For WC (WC type), the pressure is varied until the lattice parameter a equals 2.9035 Å within 0.0020 Å. Each run is a PBE calculation in VASP. Runs are available only at the following settings: 0, 4, 8 and 12 GPa.

A first calculation at 0 GPa returns 2.9243 Å. Pressure usually shortens the lattice parameters. With the value too high, this points to 8 GPa as the next setting. Result: 2.9032 Å. The result meets the target of 2.9035 Å within tolerance. The search ends after two runs.